## Biaxial strain in the (001) plane as a handle on the density of AuSn2 (I4/mmm)

We look for the biaxial strain in the (001) plane that gives AuSn2 (I4/mmm) a density of 10.492 g/cm³, within 0.010 g/cm³, using PBEsol calculations in VASP 6.6.1. The settings that can be run are -3.6, -2.4, -1.2 and 0 %, and nothing in between.

Starting at -1.2 %, the result is 10.614 g/cm³. So far the result is too high, and it is known that stretching a crystal usually lowers its density. The search therefore continues with 0 % and obtains 10.489 g/cm³. That is close enough to 10.492 g/cm³: 0 % gives 10.489 g/cm³, and two runs were needed.